### Adjustment of biaxial strain in the (0001) plane to reach the required mean nearest-neighbour distance of Ta2Nb2WC5 (R-3m)

Calculations with PET-MAD-S 1.6 in UPET were run to find the biaxial strain in the (0001) plane that brought the mean nearest-neighbour distance of Ta2Nb2WC5 (R-3m) to 2.2026 Å within 0.0020 Å. Only the settings -2, -1, 0, +1 and +2 % were available for runs.

The starting point was 0 %. The result was 2.2173 Å.

It was known that stretching a crystal usually moves its atoms apart. As the current value was too high, the search moved to -2 %, which gave 2.2017 Å.

The tolerance was met, and the search ended here.